Which of 12 crystals of space group I4/mmm that contain molybdenum has an elastic constant C13 of 190 GPa, to within 4 GPa? We calculate the elastic constant C13 for one candidate at a time, using PBEsol in VASP 6.6.1. The table below lists, for each candidate, the formation energy obtained in earlier calculations.

```
candidate	formation energy (eV/atom)
NbMo2	-0.112
Ti2MoN3	-1.411
W2Mo	-0.008
Al3Mo	-0.254
Pd3Mo	-0.090
W2MoSi6	-0.500
WMo2	-0.009
TiMo2	-0.166
Nb2Mo	-0.104
Al3Mo2	-0.089
Ta2Mo	-0.145
TaMo2	-0.170
```

Earlier results for crystals of space group I4/mmm that contain molybdenum show that those with a higher formation energy mostly have a higher elastic constant C13, and we use this to guide the choice among the candidates.

The first candidate is W2Mo, and its elastic constant C13 comes out as 201 GPa.

This is too high, so we turn to a crystal with a lower formation energy: NbMo2, whose formation energy is -0.112 eV/atom. It gives 155 GPa.

Joining the last two results by a straight line, we expect the target near a formation energy of -0.033 eV/atom. The closest remaining candidate is WMo2, at -0.009 eV/atom, which yields 187 GPa.

With this result the search ends, since the crystal matches the target of 190 GPa.